# Setting the transverse strain of BaTe (rock salt) through the strain along [110] under uniaxial stress

For BaTe (rock salt), the strain along [110] under uniaxial stress is sought at which the transverse strain equals -0.4 % within a tolerance of 0.1 %. The calculations use PBE+D3(BJ) in VASP. At settings other than -1.5, -0.75, +0.75 and +1.5 %, no runs could be done.

A first run is made at -1.5 %. It gives 0.5 %. It is known that a crystal that is stretched in one direction usually shrinks across it. With the current value too high, the search therefore moves to -0.75 %, where the result is 0.2 %.

Drawing a straight line through the two most recent results gives an estimate of about +0.75 %. At the nearest available setting, +0.75 %, the value is -0.2 %. A straight line fitted through the two latest points meets the target near +1.50 %. The closest setting available, +1.5 %, yields -0.5 %. Since this value satisfies the tolerance, the search terminates after four runs.

Each of the runs discussed above appears in the table below, in order of execution.

| strain (%) | transverse strain (%) |
|---|---|
| -1.5 | 0.5 |
| -0.75 | 0.2 |
| 0.75 | -0.2 |
| 1.5 | -0.5 |